Finding the strain along [001] under uniaxial stress that gives ZrO2 (P4_2/nmc) the wanted density

We want to find the strain along [001] under uniaxial stress at which ZrO2 (P4_2/nmc) has a density of 5.823 g/cm³, give or take 0.006 g/cm³. To find it, we run CHGNet 0.3.0 in the chgnet package. Runs exist for -1, 0, +1 and +2 %. Those are the only settings we can pick from.

Starting at +1 %, the result is 5.785 g/cm³.

The value so far is too low. We know that stretching a crystal usually lowers its density, so the next setting should lie on the side that corrects this. That points to −1 %, which gives 5.872 g/cm³.

Using a straight line through the two latest runs, we'd expect the target at about +0.1 %. We run the nearest setting, 0 %, and get 5.826 g/cm³.

This result is within the tolerance, which ends the search.